The aim of this numerical experiment is to find, among 11 gold-doped crystals, one whose substitution energy is 1.551 eV within 0.100 eV. The substitution energy is calculated with PBEsol in VASP, one candidate at a time. Earlier calculations provide the change in volume per atom for every candidate, and these values are collected in the table below.

```
candidate   crystal structure                      defect  change in volume (%)
MgAl7                    R-3m  Au-doped, cell of 32 atoms                −1.823
Fe2CuO4                spinel  Au-doped, cell of 28 atoms                 3.050
In2HgSe4                  I-4  Au-doped, cell of 35 atoms                −1.282
PtIr                     Pmmn  Au-doped, cell of 32 atoms                 0.409
TiAg                   P4/nmm  Au-doped, cell of 32 atoms                −0.025
SrZn2P2                 P-3m1  Au-doped, cell of 30 atoms                 0.389
ScPtSb           half-Heusler  Au-doped, cell of 24 atoms                 1.056
Zn2Cd4Se5S               P3m1  Au-doped, cell of 36 atoms                 0.386
Al                     I4/mmm  Au-doped, cell of 36 atoms                −0.120
FeAl2O4                spinel  Au-doped, cell of 28 atoms                 2.796
CoNi3Si8                Pm-3m  Au-doped, cell of 24 atoms                 4.614
```

Since earlier results for gold-doped crystals show a higher substitution energy mostly accompanying a larger change in volume per atom, this relation serves as a guide in the search.

The calculation for Au-doped Fe2CuO4, the first candidate, yields 2.668 eV. This is too high, so the next candidate should have a smaller change in volume per atom. We choose Au-doped PtIr, whose change in volume per atom is 0.409 %, and obtain 0.729 eV. The straight line through the last two results hits the target near 1.529 % in change in volume per atom. Of the crystals left, Au-doped ScPtSb is nearest, with 1.056 %. It comes out at 1.898 eV. In total, three runs were carried out, and the search ends without locating the wanted crystal. From the trend in the results and the guiding rule, its change in volume per atom ought to lie between 0.409 % and 1.056 %, but the remaining candidates all fall outside this window. The nearest value found belongs to Au-doped ScPtSb and amounts to 1.898 eV.